# Finding the number of layers that gives PbI2 (Cmce) a desired electron affinity

The question addressed here is at which number of layers the electron affinity of PbI2 (Cmce) reaches 4.068 eV, within 0.004 eV, and it is answered by rev-vdW-DF2 calculations in VASP. Calculations are available only at 1, 2, 3 and 4 layers, so the answer can be given only in terms of these settings.

The first setting tried is 2 layers, which gives 4.036 eV. With the value too low and only one point available, it is unclear which way the setting should move, so a further run is made at 1 layer, where the result is 3.982 eV. The direction of the last step was wrong, and the search accordingly moves to 3 layers, on the other side, where the result is 4.057 eV. This is closer to the target but still short of it, and the search therefore continues in the same direction at 4 layers, which yields 4.069 eV. Since this agrees with the target of 4.068 eV within the tolerance, no further runs are needed.